# Finding the pressure at which ZrC (rock salt) reaches a target shear modulus

To find the pressure that gives ZrC (rock salt) a shear modulus of 168 GPa (within 1 GPa), I ran a series of PET-OMAD-S calculations in UPET 0.3.1. The set of settings is fixed at 0, 4, 8, 12 and 16 GPa, and runs outside that set are not possible.

A first run at 0 GPa comes out at 141 GPa.

The first run used a setting at one end of the range, and its value came out too low. That leaves only the settings on one side, so the next run uses 8 GPa. It gives 152 GPa.

Drawing a straight line through the last two points puts the target near 19.6 GPa. I used 16 GPa, the closest available setting, and got 168 GPa.

This result is close enough to 168 GPa, and the search ends after three runs.

To keep track, this table collects each run mentioned above in chronological order.

| pressure (GPa) | shear modulus (GPa) |
|---|---|
| 0 | 141 |
| 8 | 152 |
| 16 | 168 |